Screening crystals of four elements for a given effective hole mass

The aim was to find, among 12 crystals of four elements, a crystal whose effective hole mass is 0.32 mₑ to within 0.07 mₑ. Each candidate was calculated separately using PBEsol in VASP 6.6.1. The band gap of each candidate is known from earlier calculations and is listed below.

```
candidate,structure,band gap (eV)
Zr2HfPb3O9,Pm,2.58
Mg3Zn2CdTe6,P3m1,1.10
Al4InSb2As3,R3m,0.39
ZnAlGaS4,I-4,2.85
Sc2InBN4,R-3m,1.15
Al3In3As4P2,Cm,0.88
SrMnTeO6,P312,1.11
TaGaN2O,C2/m,1.17
CsRbGe2Cl6,P4/mmm,0.58
NaTiAgO3,C2/c,0.94
YAl3In2N6,Cm,1.51
Y2Sc3In2N7,R3m,0.79
```

Among crystals of four elements, a larger band gap has generally gone together with a larger effective hole mass in earlier results. The selection here is guided accordingly.

The first candidate is Al3In3As4P2, with a calculated effective hole mass of 0.16 mₑ.

The value is too low. Moving to a larger band gap, the next candidate was Mg3Zn2CdTe6, with 1.10 eV, and it gave 0.33 mₑ.

This crystal is therefore the one that was sought.